Problem: find the pressure for which the volume per atom of TiNiSi4 (F222) is 12.28 Å³, within 0.07 Å³. Method: calculations with PBEsol, carried out in VASP. Runs are possible at 0, 5, 10 and 20 GPa and at no other setting.

Starting at 0 GPa, we obtain 13.01 Å³. It is known that pressure lowers the volume per atom. Since the value so far is too high, this points the search toward 10 GPa, and that setting gives 12.25 Å³. This is within the tolerance of the target, so the search ends here. For exactly 12.28 Å³, interpolation between the runs gives a setting of about 9.61 GPa.